Searching among crystals that contain selenium for a target refractive index at 193 nm

Which of 12 crystals that contain selenium has a refractive index at 193 nm of 2.581, within 0.050? To answer this, candidates are calculated one after another with r2SCAN in VASP 6.6.1.

The table below lists the band gap of every candidate, taken from earlier calculations.

```
candidate    structure  band gap (eV)
Mg4Se3O          Pm-3m           2.11
CdWSe4            Pnc2           0.00
Mg3ZnSe2S2          Pm           2.92
CuAgHgSiSe4        I-4           0.16
Mg3ZnSe2S2        Cmm2           3.01
Cu2SiSe3            Cc           0.69
LaSeO             Cmce           0.92
Ag4TeSeS4           Cm           0.00
Mg3ZnSe4         P-43m           2.81
MgSn2SeS2       I4/mmm           0.65
AlCuSe2       P6_3/mmc           1.30
Cd3Te2Se        I4/mmm           0.00
```

Earlier results for crystals that contain selenium show that those with a larger band gap mostly have a higher refractive index at 193 nm. This was used to guide the choice of the next candidate. Starting with Mg3ZnSe4, the calculated refractive index at 193 nm is 2.168. Because this is too low, we move to a larger band gap and calculate Mg3ZnSe2S2 (Cmm2), whose band gap is 3.01 eV. This gives 2.555. This is within the tolerance, and the search ended after two runs with this crystal.